Among 12 zirconium vacancies, we search for one whose defect formation energy is 9.86 eV within 0.50 eV. The candidates are calculated one by one with r2SCAN, using the unnamed plane-wave code. The table below gives the outward shift of the neighbours for each candidate, taken from earlier calculations.

| candidate | crystal structure | defect | mean outward shift of neighbours (Å) |
|---|---|---|---|
| ZrTaCu | I4mm | Zr vacancy, cell of 26 atoms | -0.054 |
| Zr5C3N2 | R-3m | Zr vacancy (site 2 of 3), cell of 39 atoms | 0.114 |
| Zr2HfTi3N6 | Cm | Zr vacancy (site 2 of 2), cell of 35 atoms | 0.043 |
| ZrSO | P4/nmm | Zr vacancy, cell of 47 atoms | 0.117 |
| ZrTaIr2Si2 | Pmn2_1 | Zr vacancy, cell of 23 atoms | -0.053 |
| ZrTi3O8 | Pmm2 | Zr vacancy, cell of 47 atoms | 0.363 |
| ZrTa5C6 | P-3m1 | Zr vacancy, cell of 47 atoms | 0.055 |
| ZrAs | P6_3/mmc | Zr vacancy, cell of 31 atoms | -0.055 |
| Zr3NbO8 | Pmm2 | Zr vacancy (site 1 of 2), cell of 23 atoms | 0.252 |
| BaZrS3 | Pnma | Zr vacancy, cell of 39 atoms | -0.268 |
| Zr3HfNb2N6 | P-6m2 | Zr vacancy (site 1 of 2), cell of 47 atoms | 0.067 |
| Li2ZrTeO6 | R3 | Zr vacancy, cell of 39 atoms | 0.058 |

For zirconium vacancies, earlier calculations show that the defect formation energy is mostly higher where the outward shift of the neighbours is larger. We made use of this trend when choosing candidates.

The first candidate is the Zr vacancy in ZrSO, and its defect formation energy comes out as 11.11 eV.

Too high, so we move to a smaller outward shift of the neighbours. The candidate the Zr vacancy in Zr3HfNb2N6 has 0.067 Å and gives 2.75 eV.

The next candidate is chosen with a straight line through the last two results, which meets the target at an outward shift of the neighbours of about 0.110 Å. This is closest to the Zr vacancy in Zr5C3N2 (0.114 Å), which gives 5.96 eV.

After three runs, the search ends without a match. The results so far and the rule that guided the search both point to a wanted crystal with an outward shift of the neighbours between 0.114 Å and 0.117 Å, but none of the candidates not yet tried falls in that range. The closest result was that of the Zr vacancy in ZrSO, at 11.11 eV.